## Finding the biaxial strain in the (010) plane that gives NiPt3Si2Ge2 (Pm) the wanted density

What we want is the biaxial strain in the (010) plane at which NiPt3Si2Ge2 (Pm) has a density of 11.65 g/cm³, give or take 0.01 g/cm³. To find it, we run vdW-DF-cx calculations in SIESTA. Our options for the calculation are -0.8, 0, +0.8 and +1.6 %. Any answer has to be one of these.

The first run, at 0 %, gives 11.58 g/cm³.
So far the result is too low. We know that stretching a crystal usually lowers its density. That points us to -0.8 %, which comes out at 11.65 g/cm³.
Close enough to 11.65 g/cm³, and the search ends after two runs.